The question here is at which biaxial strain in the (0001) plane the mean nearest-neighbour distance of GaBP2 (P3m1) reaches 2.0827 Å, within 0.0010 Å. Calculations with PET-OMat-S in UPET are used to answer it. Only the settings -1.6, -0.8, 0, +0.8 and +1.6 % were available for the runs.

A first run is made at 0 % and gives 2.0881 Å. It is known that stretching a crystal usually moves its atoms apart. With the present value too high, the next run therefore uses -0.8 %, which yields 2.0823 Å. With this value inside the tolerance, the search is complete after two runs.